To find the biaxial strain in the (001) plane that brings the band gap of Al3InO6 (Cm) to 3.48 eV within 0.01 eV, runs with BLYP in SIESTA 5.4.2 are made at several settings. The structures used here had been relaxed beforehand with PBEsol. Runs could be performed at -1.6, -0.8, 0, +0.8 and +1.6 % and at no other settings.

A first calculation at +0.8 % gives 3.37 eV.

With the result too low and no direction yet known, a second run is made at −0.8 %, giving 3.48 eV.

That result is within the tolerance, and no further runs were needed.